At which biaxial strain in the (0001) plane does the minimum direct gap of Zn3Cd5Se7S (R3m) come to 0.39 eV, within 0.01 eV? We determine this with PBEsol in VASP 6.6.1. Only the settings -3.6, -2.4, -1.2 and 0 % are open to calculation.

Our first run uses 0 % and returns 0.53 eV. A first result above the target at the outermost setting leaves only one direction open. The search therefore turns to −1.2 % and finds 0.47 eV. The last two runs, joined by a straight line, point to about −2.8 %. At −2.4 %, the nearest available setting, the result is 0.39 eV. The result meets the target within the tolerance, and the search stops after three runs.